The aim is to find the strain along [100] under uniaxial stress at which Ti3VSi4 (Pmmm) has a uniaxial stress of 2.61 GPa to within 0.30 GPa. Each run is a PET-OMat-S calculation in UPET. The accessible settings are limited to -2.4, -1.2, +1.2 and +2.4 %.

At −2.4 %, the first calculation yields −3.44 GPa. Because more stretching needs more tensile stress, a value that is too low points to −1.2 % as the next setting. That run gives −1.76 GPa. A straight line through the last two runs reaches the target at about +1.9 %. The nearest available setting is +2.4 %, which gives 3.17 GPa. The results at −1.2 % and +2.4 % bracket the target. A run at +1.2 %, in between, yields 1.78 GPa. The search ends without a match. The results at +1.2 % and +2.4 %, which are neighbours among the available settings, bracket 2.61 GPa, yet both fall outside the tolerance. +2.4 % comes closest, at 3.17 GPa. Linear interpolation puts the target near +1.9 %.